The question is at which biaxial strain in the (0001) plane the density of ZrCdAu6Se6 (R3) reaches 8.958 g/cm³, within 0.010 g/cm³. I answered it with PBEsol calculations in GPAW 26.7.0. The available settings for runs are -0.75, 0, +0.75 and +1.5 %, and no others.

At +0.75 %, the first run gives 9.044 g/cm³. The value so far is too high. Since stretching a crystal usually lowers its density, the next run was +1.5 %, which gave 8.954 g/cm³.

That is close enough to 8.958 g/cm³, so no further runs are needed. Exactly 8.958 g/cm³ would correspond to about +1.467 %, by interpolation between the runs.